Which of 11 point defects in crystals that contain phosphorus has a change in volume per atom of 1.228 %, within 0.200 %? Candidates are calculated one at a time with LDA in CP2K.

For each candidate, the distance to the site's neighbours is already known from earlier calculations and is shown in the table.

| candidate | crystal structure | defect | mean distance to neighbours (Å) |
|---|---|---|---|
| GaAlP2 | Pm | 25% Zn | 2.33 |
| AlIn3As2P2 | Pmm2 | 8.33% Hg | 2.55 |
| GaP | zinc blende | As-doped, cell of 32 atoms | 2.41 |
| AlPS4 | P-42c | Sn-doped, cell of 24 atoms | 2.56 |
| In4As3P | Amm2 | 8.33% Sn | 2.71 |
| AlGa2InSb3P | Pm | Zn-doped, cell of 32 atoms | 2.53 |
| In3SbAsP | Pm | Te-doped, cell of 24 atoms | 2.86 |
| AlGaIn3P5 | Imm2 | 10% Se | 2.61 |
| Al4AsP3 | Pm | 25% Zn | 2.36 |
| MgGeP2 | I-42d | Al-doped, cell of 32 atoms | 2.33 |
| Ga2In3P5 | I-4m2 | 20% Te | 2.78 |

Earlier results for point defects in crystals that contain phosphorus show that those with a larger distance to the site's neighbours mostly have a larger change in volume per atom. This was used to guide the choice.

1. For the first candidate, Al-doped MgGeP2, the result is 0.291 %.
2. Too low a value calls for a larger distance to the site's neighbours. The next candidate, As-doped GaP with 2.41 Å, gives 0.702 %.
3. From the last two results, a linear estimate gives roughly 2.51 Å for the distance to the site's neighbours. The candidate left that comes nearest is Zn-doped AlGa2InSb3P (2.53 Å). It gives -0.795 %.
4. This result for Zn-doped AlGa2InSb3P does not follow the rule of thumb, as it is further from the target. Other factors besides distance to the site's neighbours must matter. Because the result is too low, In4As3P with 8.33% Sn is calculated next, as its distance to the site's neighbours of 2.71 Å is larger. It gives 1.268 %.

With this result the search is complete: this crystal is the one required.